### Biaxial strain in the (110) plane as a handle on the volume per atom of Y3Si6N11 (P4bm)

For Y3Si6N11 (P4bm), the task is to tune the biaxial strain in the (110) plane until the volume per atom is 11.561 Å³ to within 0.020 Å³. The calculations were done with PET-MAD-S 1.6 in UPET 0.3.1. The calculations can only be done at -2.25, -1.5, -0.75 and 0 %. Any answer has to come from that set.

I started at -2.25 % and got 11.404 Å³. The current value is too low, and stretching a crystal usually gives it more volume. That makes -1.5 % the sensible next step. It gave 11.552 Å³. That sits within the tolerance of the target, so no further runs are needed. Total: two runs.